Here we search 12 crystals of four elements for one with a volume per atom of 14.20 Å³, with a tolerance of 0.80 Å³. Each step is a PBE calculation in VASP 6.6.1 for a single candidate. Each candidate's mean atomic mass is known in advance and appears in the table.

```
candidate,structure,mean atomic mass (u)
Al3CuPd3Pt,P4mm,82.4
Al2CoPtMo12,Fm-3,91.2
BaCaHf2O6,Fm-3m,63.0
NaLuTi2O6,Amm2,39.0
MgHgTeSe,R3m,107.9
Ti2TaRu4W,P4/mmm,108.1
Pd6BiSb3Se4,Cm,109.2
Zn3Sn5SeS7,P3m1,68.3
TiPbSeO2,P4/mmm,73.2
RbLaAl2As2,Pm,71.4
Fe2Cu3Pd5B2,F-43m,71.3
TaVMo2C4,R3m,59.0
```

Earlier results for crystals of four elements show that those with a higher mean atomic mass mostly have a larger volume per atom. We can use this to guide our choice.

First up is TaVMo2C4, for which we obtain 10.31 Å³. To bring the value up toward the target, we try Zn3Sn5SeS7, with a higher mean atomic mass of 68.3 u. The result is 29.65 Å³. From a linear estimate through the last two points, the target lay near a mean atomic mass of 60.9 u. The nearest candidate left was BaCaHf2O6, with 63.0 u. Its result was 14.33 Å³. We are now close enough to the target of 14.20 Å³, and this crystal is the one we wanted.